Finding a target minimum direct gap among crystals of space group Cm

Using the unnamed code with rVV10, we calculate the minimum direct gap of 16 crystals of space group Cm one at a time, until one reaches 0.62 eV within 0.06 eV. Earlier calculations provide the mean nearest-neighbour distance of every candidate, which we collect here.

```
candidate,mean nearest-neighbour distance (Å)
W2MoS6,2.436
W4Te5S3,2.573
Bi5SbTe9,3.140
SnSeS,2.677
PtSn2Se3S3,2.576
AlB2AsN2,1.618
MoTeS,2.536
Ge4NClF4,1.997
CrW2MoO12,1.750
Ge7SnTe8,2.887
Pb4NClF4,2.333
Sn4NClF4,2.197
W2Mo3Se7S3,2.505
Cd3Sn5O8,2.152
Sc4Te5Se,2.824
CdSnO2,2.203
```

In earlier results for crystals of space group Cm, crystals whose mean nearest-neighbour distance is larger mostly have a minimum direct gap that is smaller. This gives us a reasonable order in which to try the candidates. Our starting candidate is CrW2MoO12. Its minimum direct gap turns out to be 1.17 eV. The result is above the target. We therefore choose a candidate with a larger mean nearest-neighbour distance, namely Cd3Sn5O8 at 2.152 Å, and obtain 0.63 eV. With this, the target of 0.62 eV is met, and the search among the crystals ends.